# Screening crystals that contain boron for a target effective hole mass

We look among 11 crystals that contain boron for one with an effective hole mass of 0.65 mₑ, within 0.02 mₑ. The effective hole mass is calculated for one candidate at a time, with PBEsol in SIESTA. Before these calculations, all structures had been relaxed with PBE.

The band gap of the candidates, from earlier calculations, is listed below.

<table>
<tr><th>candidate</th><th>band gap (eV)</th></tr>
<tr><td>Al5BN6 (R3)</td><td>4.349</td></tr>
<tr><td>B3P2N (P3m1)</td><td>0.440</td></tr>
<tr><td>Al3BP4 (Cm)</td><td>0.790</td></tr>
<tr><td>CuBS2 (I-42d)</td><td>1.738</td></tr>
<tr><td>Ga2B3P2N3 (Cm)</td><td>1.018</td></tr>
<tr><td>Al3BAs4 (Cm)</td><td>0.378</td></tr>
<tr><td>AuBS2 (I-42d)</td><td>1.610</td></tr>
<tr><td>AgBS2 (I-42d)</td><td>1.972</td></tr>
<tr><td>LiBS2 (I-42d)</td><td>2.388</td></tr>
<tr><td>Ga3In4BN8 (Pm)</td><td>0.354</td></tr>
<tr><td>Sc4Ga3BN8 (Pm)</td><td>1.986</td></tr>
</table>

Among crystals that contain boron, those with a larger band gap mostly have a larger effective hole mass, according to earlier results. The search uses this trend.

The search begins with B3P2N, which gives 0.36 mₑ.

Since this is too low, a crystal with a larger band gap is taken next: Ga2B3P2N3, with a band gap of 1.018 eV, which gives 0.36 mₑ.

Below the target, the search moves to a larger band gap and takes AuBS2 (1.610 eV). This gives 0.64 mₑ.

The result is close enough to 0.65 mₑ, so this is the crystal looked for.